Target: a volume per atom of 9.377 Å³ for B2AsN (P-4m2), within 0.020 Å³. To get there, the strain along [110] under uniaxial stress is changed and each run is calculated in VASP with revTPSS. The available settings are -3, -1.5, 0, +1.5 and +3 %, and no others can be run.

First run at 0 %: 9.549 Å³. Stretching a crystal usually gives it more volume. With the value too high, that points to -3 % as the next setting. Result: 9.389 Å³. That is within the tolerance of the target, so the search stops here.